The task is to find the strain along [010] under uniaxial stress at which Li2HgGeO4 (C222_1) has a volume per atom of 12.636 Å³, to within 0.010 Å³. The calculations use PBEsol in VASP. Our choice is restricted to -1.5, 0, +1.5 and +3 %, because these are the only settings at which a run can be done.

The starting run at 0 % comes out at 12.607 Å³. The current value is too low, and since stretching a crystal usually gives it more volume, we choose +3 % for the next run. It yields 12.731 Å³. The target is bracketed by 0 % and +3 %. A run at +1.5 %, between the two, gives 12.668 Å³. Neither 0 % nor +1.5 % comes within the tolerance, although the target of 12.636 Å³ lies between their results. The closest is 0 %, with 12.607 Å³. A straight line between the two results reaches 12.636 Å³ at about +0.7 %.